# Finding the biaxial strain in the (100) plane that gives Sc5InN6 (C2/m) a chosen minimum direct gap

For Sc5InN6 (C2/m), the question is at which biaxial strain in the (100) plane the minimum direct gap reaches 1.222 eV, within 0.007 eV. Calculations with PW91 in GPAW answer it one run at a time. The atomic positions and cell shapes come from an earlier relaxation with PBEsol, a different method from the one used for the values themselves. It helps to keep in mind that the calculations cover just -1, -0.5, 0, +0.5 and +1 %, and nothing beyond these settings.

We begin at +0.5 %, which gives 1.290 eV.

The value is above the target, but from one run we cannot yet tell which way the setting should change. A second run at +1 % gives 1.322 eV.

A straight line through the last two runs reaches the target at about −0.56 %. The nearest available setting is −0.5 %, which gives 1.224 eV.

The target of 1.222 eV has now been reached closely enough, and the search finishes after three runs.